Screening point defects in crystals that contain phosphorus for a chosen maximum gap near the Fermi level

Among 8 point defects in crystals that contain phosphorus, one with a maximum gap near the Fermi level of 0.906 eV, within 0.030 eV, is sought. Candidates are calculated one at a time with PBEsol in CP2K 2026.2.

Earlier calculations supply the following values of distance to the site's neighbours:

| candidate | crystal structure | defect | mean distance to neighbours (Å) |
|---|---|---|---|
| Al3Ga3PN5 | P1 | 20% S | 2.3694 |
| InP | zinc blende | Lu-doped, cell of 32 atoms | 2.6243 |
| AlInAsP | Pmm2 | Ga-doped, cell of 24 atoms | 2.4186 |
| CdHgPI | Pmm2 | 25% Al | 2.3805 |
| Al2AsP | P-4m2 | Ge-doped, cell of 32 atoms | 2.4581 |
| Al4Sb3P | Cm | 8.33% Te | 2.7636 |
| AlIn3P4 | P-43m | Si-doped, cell of 32 atoms | 2.3152 |
| Y2CdP2Br2 | R3m | 25% Se | 2.8439 |

In earlier results for point defects in crystals that contain phosphorus, distance to the site's neighbours and maximum gap near the Fermi level mostly move in opposite directions, a larger distance to the site's neighbours coming with lower values of maximum gap near the Fermi level. The next candidate is chosen accordingly.

Calculated first, Si-doped AlIn3P4 gives 0.971 eV.

The value is too high, so Al3Ga3PN5 with 20% S is tried next for its larger distance to the site's neighbours of 2.3694 Å. It gives 1.504 eV.

Against the rule of thumb, Al3Ga3PN5 with 20% S moved the result away from the target. The distance to the site's neighbours alone does not decide, and the search continues. Since the result is above the target, a crystal with a larger distance to the site's neighbours is chosen next. This is Lu-doped InP, whose distance to the site's neighbours is 2.6243 Å, and its result is 0.696 eV.

That is too low, so a crystal with a smaller distance to the site's neighbours comes next: Ge-doped Al2AsP, with 2.4581 Å. It gives 0.894 eV.

This crystal is the one looked for, found after four runs.